Problem: which of 13 films that contain arsenic has an electron affinity of 3.731 eV, within 0.040 eV? The electron affinity is calculated with r2SCAN+D3(BJ) in VASP, one candidate at a time. The crystal structures were relaxed beforehand with another method, PBE.

Given data: the band gap of every candidate, taken from earlier calculations.

| candidate | crystal structure | film | band gap (eV) |
|---|---|---|---|
| Ga3SbAsP(010) | Cm | 8.2 Å | 1.250 |
| Al3AsP2(100) | I-4m2 | 3.9 Å | 2.390 |
| AlGaInAs3(11-20) | P3m1 | 8.3 Å | 1.481 |
| Tl2AsP(110) | – | 9 Å, P at the surface | 0.459 |
| Al2GaAs2N(100) | Imm2 | 7.6 Å | 1.713 |
| BAs(110) | zinc blende | 20.4 Å | 0.554 |
| AlBSbAs(11-20) | R3m | 3.9 Å | 1.541 |
| Al3As2P(11-20) | P3m1 | 8.0 Å | 1.546 |
| In2SbAs(110) | – | 9 Å, Sb at the surface | 0.852 |
| Al2AsP(11-20) | P3m1 | 7.9 Å | 2.132 |
| AlAs(10-10) | wurtzite | 10.5 Å | 1.911 |
| InAs(110) | – | 9 Å, As at the surface | 1.069 |
| AlIn2AsP2(11-20) | P3m1 | 4.2 Å | 2.170 |

To choose the next candidate, use the trend seen earlier for films that contain arsenic: those with a larger band gap mostly have a smaller electron affinity.

1. Candidate one, Ga3SbAsP(010), has an electron affinity of 3.912 eV.
2. That is too high, so a crystal with a larger band gap comes next: AlBSbAs(11-20), with a band gap of 1.541 eV. It gives 3.970 eV.
3. The rule of thumb fails for AlBSbAs(11-20), whose result moved away from the target. Since band gap does not settle it alone, the search goes on. Since the value is too high, the search moves to a larger band gap. The choice is AlAs(10-10) (1.911 eV), which gives 3.710 eV.

Here the crystal meets the target of 3.731 eV, and no further candidates need checking.